To find out which biaxial strain in the (0001) plane brought the band gap of SrCa2F6 (P-3m1) to 7.179 eV (within 0.010 eV), I did a series of calculations in Quantum ESPRESSO 7.5 with PBEsol. Runs were possible at -3.6, -2.4, -1.2 and 0 % and at no other settings.

I started at 0 %, which gave 6.990 eV. The result from the first run, made at an end setting, was too low. Because no setting existed past that end, the search could only continue in one direction, and -1.2 % gave 7.057 eV. A straight line through the last two runs reached the target at about -3.4 %. The nearest available setting was -3.6 %, which gave 7.183 eV. That matched the target of 7.179 eV within the tolerance, so I stopped.